**Target mean nearest-neighbour distance for HfWSi2O8 (Imm2) and the biaxial strain in the (001) plane that gets there**

Aim: find the biaxial strain in the (001) plane at which HfWSi2O8 (Imm2) has a mean nearest-neighbour distance of 1.7984 Å, within 0.0007 Å. The runs use PBEsol in VASP. The set-up allows -1, 0, +1 and +2 % only, so any answer has to come from one of these.

First run at +2 %: 1.8128 Å. 0 % was chosen next because stretching a crystal usually moves its atoms apart and the last value was too high. It comes out at 1.8031 Å. A straight line through the last two runs reaches the target at about −1.0 %. The nearest setting available is −1 %, which gives 1.7983 Å. This meets the target of 1.7984 Å to within the tolerance, and the search ends.